Which of 12 crystals of space group P-3m1 has a maximum zone-centre phonon frequency without LO shift of 626 cm⁻¹, within 20 cm⁻¹? The maximum zone-centre phonon frequency without LO shift is calculated with MACE-MPA-0 in MACE 0.3.16, one candidate at a time.

Listed below: the known mean atomic mass of all candidates.

| candidate | mean atomic mass (u) |
|---|---|
| In3Au2 | 147.7 |
| YSc2N3 | 36.8 |
| HfAl2CdO6 | 44.1 |
| Zr2SiN3 | 42.1 |
| Ti4In2SiO | 58.1 |
| KAg3O2 | 65.8 |
| CrAuSe2 | 101.7 |
| ScMnAu2O4 | 69.7 |
| CoAg | 83.4 |
| Fe3Co6Si2Ge | 54.2 |
| In3Ag2 | 112.0 |
| ZrCrN2 | 42.8 |

Among crystals of space group P-3m1, earlier results show that a higher mean atomic mass mostly goes with a lower maximum zone-centre phonon frequency without LO shift, and the choice follows this.

The first candidate is CrAuSe2, and its maximum zone-centre phonon frequency without LO shift comes out as 181 cm⁻¹. That is too low, so a crystal with a lower mean atomic mass is next: YSc2N3, whose mean atomic mass is 36.8 u. It gives 626 cm⁻¹. This crystal is the one sought, matching 626 cm⁻¹. The search ends after two runs.